At which biaxial strain in the (10-10) plane does the mean nearest-neighbour distance of SiGe (P-6m2) come to 2.3684 Å, within 0.0010 Å? Calculations with PBEsol in GPAW 26.7.0 are used to answer this. Runs are possible at -1.5, -1, -0.5 and 0 % only, so the answer has to be one of these settings.

At 0 %, the first run yields 2.3832 Å. It is known that stretching a crystal usually moves its atoms apart. With the current value too high, this points to −1 %, and the result there is 2.3682 Å. This is within the tolerance, and the search ends after two runs. For exactly 2.3684 Å, interpolation between the runs gives about −0.987 %.